For BaSnO3 (cubic perovskite), the pressure is varied until the entropy at 298 K reaches 24.17 J/(K·mol of atoms), within 0.20 J/(K·mol of atoms). Each value comes from PBEsol in Quantum ESPRESSO 7.5. Runs are restricted to 0, 5, 10 and 20 GPa, and no other settings can be requested.

Starting at 0 GPa, the result is 25.28 J/(K·mol of atoms). 5 GPa is tried next and gives 24.19 J/(K·mol of atoms). It was the only direction left, because the first run used an extreme setting and its value was too high. This meets the target of 24.17 J/(K·mol of atoms) within tolerance, and the search ends after two runs in total.